A target linear thermal expansion coefficient at 300 K among crystals of space group R-3m

For 9 crystals of space group R-3m, the linear thermal expansion coefficient at 300 K is calculated with PBEsol in Quantum ESPRESSO, candidate by candidate, until one reaches 16.91 ×10⁻⁶/K within 0.50 ×10⁻⁶/K. The following table lists the bulk modulus for each candidate, taken from earlier calculations.

| candidate | bulk modulus (GPa) |
|---|---|
| Ti2NbB6 | 278.6 |
| KYO2 | 88.8 |
| LiYSe2 | 45.6 |
| Sr2NCl | 53.4 |
| NaYS2 | 48.7 |
| CdHgO2 | 89.7 |
| SnPbTe2 | 46.2 |
| NaHF2 | 33.5 |
| AlAg | 104.7 |

The choice of candidate follows a trend from earlier results for crystals of space group R-3m: where the bulk modulus is higher, the linear thermal expansion coefficient at 300 K is mostly smaller. For KYO2, the first candidate, the result is 12.35 ×10⁻⁶/K. With the value too low, SnPbTe2 follows, with a lower bulk modulus of 46.2 GPa. It yields 18.30 ×10⁻⁶/K. Linear estimate from the last two results: a bulk modulus of about 56.2 GPa. Nearest candidate left: Sr2NCl, with 53.4 GPa, giving 16.23 ×10⁻⁶/K. To raise the result, the search moves to a lower bulk modulus, choosing NaYS2 (48.7 GPa). Its result is 17.10 ×10⁻⁶/K. This crystal is the one that was looked for, and the search ends after four runs.